Ti2N (I4_1/amd), mean nearest-neighbour distance. Want 2.022 Å, within 0.001 Å. Will scan biaxial strain in the (001) plane. HSE06 calculations in the unnamed code. The available settings are -1, 0, +1 and +2 %. Nothing in between can be run.

First run at −1 %: 2.037 Å. Too high at the first run, which sat at the edge of the settings. So we can only go one way. The next run uses 0 %. Result: 2.029 Å. By a straight line through the last two points, the target lies at about +0.9 %. The run at +1 %, the closest setting available, gives 2.022 Å. Close enough to 2.022 Å. Search done after three runs.